The search covers 11 crystals of space group R3m that contain phosphorus. Target: an elastic constant C13 of 63.15 GPa, within 1.00 GPa. Each run is one SevenNet-0 calculation in SevenNet 0.13.0 for one candidate. We already know the mean nearest-neighbour distance of every candidate from earlier calculations. Here they are.

```
candidate    mean nearest-neighbour distance (Å)
CuPSe2                                      2.33
Ga7Sb2P5                                    2.40
InB3Sb2P2                                   2.12
GaIn3Sb2P2                                  2.60
Al3InSb2P2                                  2.49
GaBP2                                       2.06
Al7Sb2As2P3                                 2.44
Al5SbAs2P2                                  2.43
Ga7As2P5                                    2.39
Al2Ga5As6P                                  2.46
Ga5SbP2N2                                   2.17
```

Earlier results for crystals of space group R3m that contain phosphorus give a useful rule. A larger mean nearest-neighbour distance mostly comes with a lower elastic constant C13. So the mean nearest-neighbour distance guides the choice. We start with CuPSe2. The result is 38.42 GPa. The result is below the target. Next: a crystal with a smaller mean nearest-neighbour distance, namely InB3Sb2P2 (2.12 Å). Result: 63.40 GPa. So this is the crystal we were looking for.